Finding a wanted maximum gap near the Fermi level among point defects in crystals that contain hafnium

Among 13 point defects in crystals that contain hafnium, we look for a maximum gap near the Fermi level of 4.72 eV, give or take 0.10 eV. The candidates are calculated one after another using PBE in CP2K.

From earlier calculations we already know the distance to the site's neighbours of each candidate:

| candidate | crystal structure | defect | mean distance to neighbours (Å) |
|---|---|---|---|
| ZrHfO4 | P-4m2 | 25% F | 2.2143 |
| HfSiO4 | F-43m | Ga-doped, cell of 24 atoms | 1.8365 |
| HfTiSn2S8 | C2/m | Sb-doped, cell of 24 atoms | 2.6272 |
| ZrHfSi2S2 | P4mm | Sn-doped, cell of 24 atoms | 2.8699 |
| Ba2HfTiO6 | P4/mmm | V-doped, cell of 40 atoms | 2.0103 |
| HfPtSi | half-Heusler | 12.5% Co | 2.5220 |
| HfSeS | – | Cl-doped, sheet, cell of 27 atoms | 2.7033 |
| Ba2ZrHfO6 | P4/mmm | 8.33% Cl | 2.5344 |
| HfTiO4 | Pmma | 12.5% Pd | 2.0344 |
| HfTi3O8 | P2/m | 12.5% N | 2.0979 |
| Ba3Hf2SnO9 | P4/mmm | 11.1% N | 2.1539 |
| HfTeSe | – | 25% P, sheet | 2.5556 |
| HfSn3S8 | R-3m | 6.25% Cl | 2.8196 |

In earlier results for point defects in crystals that contain hafnium, distance to the site's neighbours and maximum gap near the Fermi level mostly move in opposite directions: a larger distance to the site's neighbours tends to mean a smaller maximum gap near the Fermi level.

Our first calculation is for ZrHfO4 with 25% F, and it gives a maximum gap near the Fermi level of 3.46 eV. Since the result is below the target, we pick a crystal with a smaller distance to the site's neighbours, namely Ga-doped HfSiO4 (1.8365 Å). It gives 4.75 eV. That lies close enough to 4.72 eV, so this is the crystal the search was meant to find.